Target: a volume per atom of 7.51 Å³, within 0.70 Å³, among 12 crystals of two elements. Method: PBE in VASP 6.6.1, one candidate per run.

The table gives the known mean atomic mass of all candidates.

```
candidate   structure  mean atomic mass (u)
BeS3       Cu3Au type                    26
TlRh4           Pm-3m                   123
WMo3            Fm-3m                   118
Bi3S            P-6m2                   165
VN2                P1                    26
KSb3       Cu3Au type                   101
MoSi3          I4/mmm                    45
CsGe3      Cu3Au type                    88
OsI         CsCl type                   159
B2As             C2/m                    32
ZrF3           P4/mmm                    37
MnAl5          P6/mmm                    32
```

In earlier results for crystals of two elements, those with a higher mean atomic mass mostly also had a larger volume per atom. This trend is used to decide which candidate to try next.

The first candidate is MoSi3, with a volume per atom of 13.85 Å³. The result lies above the target, which points to a lower mean atomic mass. The next candidate is VN2, with 26 u, and it gives 7.69 Å³. This crystal is the one that was looked for, so the search ends here.